The goal is a mean nearest-neighbour distance of 2.6348 Å for SiGeSn2 (P3m1), within 0.0010 Å, by adjusting the biaxial strain in the (0001) plane. The runs below were done with PBE in GPAW. Only the following settings can be run: -0.75, 0, +0.75 and +1.5 %.

The first run, at 0 %, gives 2.6455 Å. Here it helps to recall that stretching a crystal usually moves its atoms apart. The value is currently too high, so the next run uses −0.75 % and gives 2.6353 Å. At −0.75 % the result, 2.6353 Å, is close enough to 2.6348 Å, so the search ends after two runs.